Take AlRu (CsCl type). We change its share of Ru replaced by Co until the bulk modulus is 193.9 GPa, within 1.0 GPa. The calculations are PBEsol, done in VASP. There are runs at 0, 25, 50, 75 and 100 %. Those are the only settings we can use.

First try: 75 %. That gives 200.4 GPa. The value is above the target. We do not yet know the direction, so the next run is at 50 %. That gives 206.2 GPa.

We moved away from the target. Turning around, we run at 100 % and get 194.1 GPa. This meets the target 193.9 GPa within the tolerance. No more runs are needed.